Search over strain along [010] under uniaxial stress for Sc4AlGaIn2N8 (Cm). Target density: 5.801 g/cm³ ± 0.008 g/cm³. Method PBEsol, program VASP 6.6.1. The available settings are 0, +1.5, +3 and +4.5 %, and no others can be run.

The first calculation, at +3 %, returns 5.746 g/cm³. Current result: too low. Because stretching a crystal usually lowers its density, 0 % is the setting to try next. The run gives 5.845 g/cm³.

A straight line through the last two runs reaches the target near +1.3 %. Nearest available setting +1.5 % gives 5.796 g/cm³. This is within tolerance of the target, so the search ends.